The aim is to find the shear strain between [001] and [110] at which the minimum direct gap of ZnTe (zinc blende) reaches 1.134 eV within 0.008 eV. Each run uses PBEsol in the unnamed code. Only the settings 0, +1.5, +3 and +4.5 % are available for calculation.

The search starts at 0 %, which gives 1.238 eV.

A value that is too high at the end of the range leaves only one direction open. This was the case for the first run. The next run used +1.5 %. The calculation gave 1.187 eV.

From a straight line through the last two results, the target lies at about +3.1 %. The next run is at +3 % and gives 1.133 eV.

This result matches the target of 1.134 eV within the tolerance. The search ends here, after three runs.

The following table gives every run described above, in the order of execution.

```
strain (%),minimum direct gap (eV)
0,1.238
1.5,1.187
3,1.133
```